Which of 12 crystals of four elements has a linear thermal expansion coefficient at 300 K of 17 ×10⁻⁶/K, within 1 ×10⁻⁶/K? The linear thermal expansion coefficient at 300 K is calculated for one candidate at a time with PBEsol in VASP. Earlier calculations provide the bulk modulus for every candidate, as shown in the following table.

```
candidate    structure  bulk modulus (GPa)
Mg2Ag2BiSb       P-4m2                  63
ScZrNi4Si4        Cmmm                 172
Li4Zn4AsP3       P-43m                  68
Cs3RbPd2C4          Cm                  33
InBSbN             R3m                  96
K3NaMg4Sb4        I4mm                  25
Hf2NbCN2          I4mm                 290
CdSiAsP     I2_12_12_1                  75
Hf2Ni2GeSn       P-4m2                 148
AlGa2Cu3O6        C2/m                 172
CaMgC2O6           R-3                  97
Al2GaAs2P         P3m1                  76
```

In earlier results for crystals of four elements, the linear thermal expansion coefficient at 300 K mostly falls as the bulk modulus rises, so that a higher bulk modulus goes with a smaller linear thermal expansion coefficient at 300 K. The candidates are chosen accordingly. The search begins with Al2GaAs2P, which gives 4 ×10⁻⁶/K. To bring the value up, the next candidate should have a lower bulk modulus. The choice is K3NaMg4Sb4, at 25 GPa, which gives 22 ×10⁻⁶/K. From the last two points, a straight line predicts a bulk modulus of roughly 39 GPa. The nearest remaining crystal is Cs3RbPd2C4, with 33 GPa. It yields 20 ×10⁻⁶/K. The result is above the target. The search therefore moves to a crystal with a higher bulk modulus, Li4Zn4AsP3 (68 GPa), which gives 15 ×10⁻⁶/K. By a straight line through the two latest results, the target lies near a bulk modulus of 54 GPa. So next is Mg2Ag2BiSb, at 63 GPa: 17 ×10⁻⁶/K. With this result inside the tolerance, the crystal is identified, and the workflow stops after five runs.